This part asks at which biaxial strain in the (100) plane the volume per atom of VAlO4 (I-4m2) comes to 10.36 Å³, with a tolerance of 0.01 Å³. To answer this, calculations were run with PBE in VASP 6.6.1. Only a fixed set of settings is available for the runs, namely -0.5, 0, +0.5 and +1 %.

The first run, at 0 %, gives 10.43 Å³. The current result is too high. From physics it is known that stretching a crystal usually gives it more volume. Following this, the next run used -0.5 % and gave 10.36 Å³. This result is close enough to the target of 10.36 Å³, and the search stops after two runs.